**Finding the biaxial strain in the (100) plane that gives Co2CuRu (Cm) a chosen in-plane stress**

In this search, the setting that changes is the biaxial strain in the (100) plane, and the goal is an in-plane stress of -11.153 GPa for Co2CuRu (Cm), within 0.900 GPa. All runs use SevenNet-0 in SevenNet. It helps to keep in mind that the calculations cover just -3, -1.5, +1.5 and +3 %, and nothing beyond these settings.

The search opens at +1.5 %, with a result of 4.004 GPa. With the current result too high, physics offers a clear hint: more stretching needs more tensile stress. Following that hint, the search moves to -1.5 %, which gives -4.763 GPa. The last two points, joined by a straight line, suggest about -3.7 %. So the next run is at -3 %, the nearest setting, with a result of -10.567 GPa. With -10.567 GPa at -3 %, the -11.153 GPa target is met after three runs.